# Finding a crystal with a chosen Debye temperature among crystals that contain mercury

Aim: a crystal among 13 crystals that contain mercury with a Debye temperature of 151.87 K, within 5.00 K. Method: Stillinger-Weber in LAMMPS 22 Jul 2025, one candidate at a time.

For every candidate I already have the mean atomic mass:

<table>
<tr><th>candidate</th><th>structure</th><th>mean atomic mass (u)</th></tr>
<tr><td>Hg2TeS</td><td>R3m</td><td>140</td></tr>
<tr><td>Hg5Se2S3</td><td>I-4m2</td><td>126</td></tr>
<tr><td>CdHg5Te3S3</td><td>P3m1</td><td>133</td></tr>
<tr><td>ZnCd2HgS4</td><td>Cm</td><td>77</td></tr>
<tr><td>Hg4Te2SeS</td><td>R3m</td><td>146</td></tr>
<tr><td>Cd4Hg4SeS7</td><td>Pm</td><td>97</td></tr>
<tr><td>HgS</td><td>zinc blende</td><td>116</td></tr>
<tr><td>Zn2Cd2HgS5</td><td>R3m</td><td>72</td></tr>
<tr><td>Cd3HgSe3S</td><td>R3m</td><td>101</td></tr>
<tr><td>Hg4TeSeS2</td><td>Pmm2</td><td>134</td></tr>
<tr><td>Cd2Hg3Te4Se</td><td>Imm2</td><td>142</td></tr>
<tr><td>ZnCd2Hg2Se5</td><td>Imm2</td><td>109</td></tr>
<tr><td>Zn2Hg2TeSe2S</td><td>P3m1</td><td>106</td></tr>
</table>

Among crystals that contain mercury, a higher mean atomic mass has mostly gone with a lower Debye temperature in earlier results. I let this guide my choice.

1. I begin with ZnCd2HgS4 and obtain a Debye temperature of 282.59 K.
2. With the result above the target, I go to a higher mean atomic mass and calculate Hg2TeS (140 u). It gives 154.67 K.

With this crystal the target is met, and I end the search after two runs.